## Search among films that contain gallium for a set ionisation energy

Target: an ionisation energy of 4.66 eV, within 0.03 eV, for one of 11 films that contain gallium. Calculations are done one at a time with LDA in CP2K. The crystal structures were relaxed beforehand with PBE.

Each candidate already has a calculated band gap. These are:

```
candidate           crystal structure    film  band gap (eV)
AlGaPN(11-20)                    P3m1   7.0 Å           1.40
Al4GaSb2As3(11-20)                R3m   8.4 Å           0.90
Al2Ga2SbAs3(11-20)                R3m   8.3 Å           0.97
AlGa5As6(010)                      Cm  18.3 Å           0.67
Al2Ga3As5(100)                   Imm2   4.1 Å           1.71
Al2Ga2PN3(11-20)                 P3m1   8.3 Å           0.74
Ga2In3As5(100)                  I-4m2   8.5 Å           0.71
AlGa2P3(010)                     Imm2  17.5 Å           1.02
GaInSbAs(100)                    Pmm2  15.3 Å           0.21
Al2GaAs2N(100)                   Imm2   5.7 Å           0.60
Al2Ga3P5(100)                   I-4m2   7.8 Å           1.24
```

Guide for the choice: in earlier results for films that contain gallium, band gap and ionisation energy mostly rise together. Run 1 is Al4GaSb2As3(11-20). Result: 5.14 eV. The result is above target. Next comes GaInSbAs(100), whose band gap is smaller at 0.21 eV, and it gives 4.66 eV. That matches. Search done after two runs.